**Strain along [001] under uniaxial stress as a means of setting the uniaxial stress of SrZrTiPbO6 (Pmm2)**

The aim is to find the strain along [001] under uniaxial stress at which SrZrTiPbO6 (Pmm2) has a uniaxial stress of 1.962 GPa, to within 0.200 GPa. Calculations were carried out with PET-MAD-S 1.6 in UPET. Runs can be carried out at -3, -1.5, +1.5 and +3 % and at no other settings.

The first run, at -3 %, gives -4.152 GPa. The result up to this point is too low. Given that more stretching needs more tensile stress, the setting +1.5 % is taken next, and it gives 1.458 GPa. The previous step approached the target without reaching it. A run further along, at +3 %, gives 2.306 GPa. The search ends without a setting that satisfies the tolerance. The target, 1.962 GPa, falls between the results for the adjacent settings +1.5 % and +3 %. Of these, +3 % comes closest, giving 2.306 GPa. Interpolating linearly, the target would be reached at approximately +2.4 %.